For TlBiS2 (R-3m), the uniaxial strain along x is varied until the pressure reaches 0.22 GPa within 0.06 GPa. Each run is a PBE calculation in the unnamed plane-wave code. Results are available for -3, -2.4, -1.8, -1.2 and -0.6 %, and nowhere in between.

A first calculation at -3 % yields 1.39 GPa. It is known that stretching a crystal lowers the pressure in it. With the current value too high, the next setting is -1.8 %, and it gives 0.81 GPa.

By a linear estimate from the last two runs, the target lies at about -0.58 %. Running at -0.6 %, the nearest available setting, gives 0.26 GPa. Since this lies within the tolerance of the target, no further runs are needed.